Tuning the band gap of WMoS4 (single layer) by biaxial strain in its plane

Calculations with HSE06, performed in VASP, are used to determine the biaxial strain in its plane at which the band gap of WMoS4 (single layer) equals 2.23 eV to within 0.04 eV. The calculations were performed on structures that had been relaxed with PBEsol beforehand. Within this study, a crystal can be evaluated at 0, +1, +2 and +4 % only.

The search begins at 0 %, where the result is 2.37 eV. The first run used the extreme setting, and the value it gave is too high. Only settings on one side of the range remain, so +2 % is tried next. It gives 2.00 eV.

The last two results, joined by a straight line, point to about +0.8 %. Calculation at the nearest available setting, +1 %, returns 2.25 eV. The result lies within the tolerance, so the search is concluded.